We want the pressure at which the minimum direct gap of Ba2HfTiO6 (P4/mmm) comes to 2.54 eV, give or take 0.01 eV, and we are finding it with LAK in VASP 6.6.1. All geometries come from an earlier relaxation with PBE. The available settings are 0, 2.5, 5 and 10 GPa, and nothing in between can be run.

First up is the run at 0 GPa, which gives 2.50 eV. A value that is too low from the very end of the range narrows things down to one side. Our next run therefore used 5 GPa, and it returned 2.57 eV. From the last two points, a straight line hits the target at roughly 2.9 GPa. The closest setting on offer is 2.5 GPa, with a result of 2.54 eV. We are now within the tolerance of the target, so no further runs are needed. In total the search took three runs.